Adjusting biaxial strain in the (0001) plane to reach a target volume per atom for BiTeCl (P6_3mc)

At which biaxial strain in the (0001) plane does the volume per atom of BiTeCl (P6_3mc) come to 31.25 Å³ within 0.04 Å³? This was determined from a series of revPBE+D3(BJ) calculations performed with CP2K. Runs are available at -1, 0, +1 and +2 % and at no other settings.

We began at 0 %, which yields 31.55 Å³. Given that stretching a crystal usually gives it more volume, and that the value found so far is too high, the search continues at -1 %. The result there is 31.27 Å³. The search therefore ends at -1 %, with 31.27 Å³, after two runs.